Question: at which biaxial strain in the (001) plane does the in-plane stress of AuSn8Sb (C222) reach 1.0 GPa, within 0.1 GPa? Answered by calculations with PBEsol in SIESTA 5.4.2. Only the following settings are open for runs: -1.5, -0.75, +0.75 and +1.5 %.

The first calculation, at -1.5 %, yields -1.0 GPa. With the value too low, +0.75 % is taken next, since more stretching needs more tensile stress. Obtained: 0.5 GPa.

A straight line through the last two runs reaches the target at about +1.50 %. Nearest available setting +1.5 %: 1.0 GPa. The target was 1.0 GPa, and this result is within tolerance. Done.